### Selecting films that contain sodium by electron affinity

Target: an electron affinity of 0.946 eV (within 0.080 eV) among 10 films that contain sodium. Candidates are calculated one at a time with PBEsol using GPAW. The following values of band gap come from earlier calculations on the candidates.

| candidate | crystal structure | film | band gap (eV) |
|---|---|---|---|
| Cs2NaBr3(11-20) | P-3m1 | 4.7 Å | 4.14 |
| NaAgO2(100) | C2/m | 8.4 Å | 0.65 |
| NaCo2AgO4(010) | C2/m | 5.7 Å | 0.20 |
| Na3AlGeSe(010) | Ima2 | 13.8 Å | 0.48 |
| Na4H3F(110) | P4/mmm | 4.7 Å | 3.25 |
| NaCuSe(100) | P4/nmm | 6.0 Å | 0.35 |
| NaBeAs(11-20) | P6_3/mmc | 3.8 Å | 1.63 |
| Na2BrCl(110) | P4/mmm | 11.5 Å | 4.61 |
| NaBF4(001) | Cmcm | 13.7 Å | 7.71 |
| CsNa2Bi(110) | Heusler | 11.5 Å | 0.16 |

Among films that contain sodium, a larger band gap has mostly gone with a smaller electron affinity in earlier results. The choice of the next candidate relies on this, within films that contain sodium only.

First candidate: Na3AlGeSe(010), giving 2.166 eV.

This is too high, so a crystal with a larger band gap is next: Na4H3F(110), with 3.25 eV. It gives 0.948 eV.

The search stops here, since this crystal meets the target. Total: two runs.